This search covers 14 crystals that contain boron. The aim is a minimum direct gap of 2.143 eV, with a tolerance of 0.200 eV, and the minimum direct gap is computed with vdW-DF2 in SIESTA for one candidate at a time. The crystal structures were relaxed beforehand with PBE, a different method from the one used for these values. To guide the choice, the table gives the mean atomic mass of every candidate, which we already have.

<table>
<tr><th>candidate</th><th>structure</th><th>mean atomic mass (u)</th></tr>
<tr><td>Al3BSbAs2P</td><td>Amm2</td><td>49.3</td></tr>
<tr><td>Sc2Al3BN6</td><td>P3m1</td><td>22.1</td></tr>
<tr><td>Y2Al3BN6</td><td>P3m1</td><td>29.5</td></tr>
<tr><td>Al3In2BN6</td><td>P3m1</td><td>33.8</td></tr>
<tr><td>Ba2ZnB6O12</td><td>R-3</td><td>28.4</td></tr>
<tr><td>YInB2N4</td><td>Cm</td><td>35.2</td></tr>
<tr><td>B2PN</td><td>R3m</td><td>16.7</td></tr>
<tr><td>Al2GaBP4</td><td>Pm</td><td>32.3</td></tr>
<tr><td>Ba2MgB6O12</td><td>R-3</td><td>26.5</td></tr>
<tr><td>AlIn2BN4</td><td>Cm</td><td>40.4</td></tr>
<tr><td>Ga2InB3N6</td><td>P3m1</td><td>30.9</td></tr>
<tr><td>Al2GaBN4</td><td>Pm</td><td>23.8</td></tr>
<tr><td>Al2GaBAs4</td><td>Pm</td><td>54.3</td></tr>
<tr><td>Ba2CdB6O12</td><td>R-3</td><td>30.7</td></tr>
</table>

We let earlier results guide the search. For crystals that contain boron, those with a higher mean atomic mass have mostly shown a smaller minimum direct gap.

For the first candidate, Al2GaBN4, the result is 3.917 eV. The result is above the target, which points to a crystal with a higher mean atomic mass. Next is Al3In2BN6 (33.8 u), giving 0.395 eV. The last two results define a straight line that reaches the target at a mean atomic mass of about 28.8 u. Among those left, Ba2ZnB6O12 is closest (28.4 u), and its result is 5.251 eV. Drawing a straight line through the last two results, we expect the target at a mean atomic mass of roughly 31.9 u. Al2GaBP4, with 32.3 u, is the nearest remaining candidate and gives 1.053 eV. From a linear estimate through the last two points, the target corresponds to a mean atomic mass near 31.3 u. The closest candidate left is Ga2InB3N6, at 30.9 u, which yields 0.744 eV. This is a step away from the target. Ga2InB3N6 does not follow the rule of thumb, so the mean atomic mass cannot be the whole story. Since the value is too low, we picked Y2Al3BN6, which has a lower mean atomic mass of 29.5 u. The result is 2.131 eV. With this value inside the tolerance, the search is complete and this crystal is the answer.